# Matching a wanted maximum zone-centre phonon frequency without LO shift across crystals that contain vanadium

Which of 15 crystals that contain vanadium has a maximum zone-centre phonon frequency without LO shift of 649.7 cm⁻¹, within 20.0 cm⁻¹? We calculate the maximum zone-centre phonon frequency without LO shift for one candidate at a time, with PET-OMat-S in UPET 0.3.1. Earlier calculations give the bulk modulus of each candidate. The table lists them.

| candidate | bulk modulus (GPa) |
|---|---|
| VAlO3 (cubic perovskite) | 192.52 |
| LaVMo2 (P2/m) | 86.93 |
| Ti3VWC5 (R3m) | 269.35 |
| Hf2V (P-3m1) | 110.26 |
| V2S5 (C2/c) | 62.92 |
| VCoSi (P-62m) | 193.66 |
| VSnN2F2 (Pm) | 162.70 |
| TiVCN (P3m1) | 274.48 |
| Ti2VMoSi4 (Pmm2) | 154.69 |
| VW2CN2 (P3m1) | 341.48 |
| NbVAs4 (Cm) | 109.43 |
| V8Pt (I4/mmm) | 190.39 |
| ZrTaV2Si8 (C222) | 159.62 |
| Nb4VC2N3 (Cm) | 265.24 |
| VWSi3Ge (P4mm) | 179.01 |

Earlier results for crystals that contain vanadium show that those with a higher bulk modulus mostly have a higher maximum zone-centre phonon frequency without LO shift. We use this to guide the choice. The search begins with VWSi3Ge, at a maximum zone-centre phonon frequency without LO shift of 382.3 cm⁻¹. The result lies below the target. The next candidate needs a higher bulk modulus. We take TiVCN (274.48 GPa) and get 727.2 cm⁻¹. Fit a straight line to the last two results. The target sits at a bulk modulus of about 253.03 GPa. Nb4VC2N3, with 265.24 GPa, is the best match left and yields 648.4 cm⁻¹. That matches the target of 649.7 cm⁻¹, and we stop here after three runs.